The question is which of 11 crystals that contain hydrogen has an effective electron mass of 0.511 mₑ, within 0.009 mₑ. The effective electron mass is calculated with LDA in VASP, one candidate at a time.

Values of the band gap from earlier calculations are available for all candidates and are given in the table.

```
candidate                  band gap (eV)
AlAgH2CO5 (Imma)                     2.4
RbKH4N2 (Pm)                         2.1
BaSr2Al3Si3H3 (R3)                   0.5
SnH5CI2BrN2 (Pm)                     0.4
KTlH4N2 (Pm)                         0.7
BaCaLi2H6 (Fm-3m)                    1.6
KH (rock salt)                       3.0
CsKH2F4 (I422)                       6.3
BaLiH3 (cubic perovskite)            2.1
KNaH4N2 (Pm)                         1.9
CsCaH3 (cubic perovskite)            2.6
```

Among crystals that contain hydrogen, a larger band gap has in earlier results mostly gone with a larger effective electron mass, which served as a guide in choosing the next candidate.

The first candidate is BaSr2Al3Si3H3, whose effective electron mass comes out as 0.253 mₑ. The value being too low, the search turns to CsKH2F4, which has a larger band gap (6.3 eV). Its calculated value is 0.509 mₑ. This crystal is therefore the one that was sought, and the search ended there.